# Tuning the lattice parameter b of HfTi3NbN5 (Imm2) by share of Ti replaced by Zr

For HfTi3NbN5 (Imm2), we need the share of Ti replaced by Zr at which its lattice parameter b comes to 4.456 Å within 0.010 Å. We find it with PBEsol runs in Quantum ESPRESSO 7.5. Any run has to use one of 0, 33.3, 66.7 and 100 %.

The first run, at 33.3 %, gives 4.393 Å. That is too low, and one run does not show which way to go, so a second run follows at 66.7 %. It gives 4.460 Å. Since this falls within the tolerance, no further run is needed.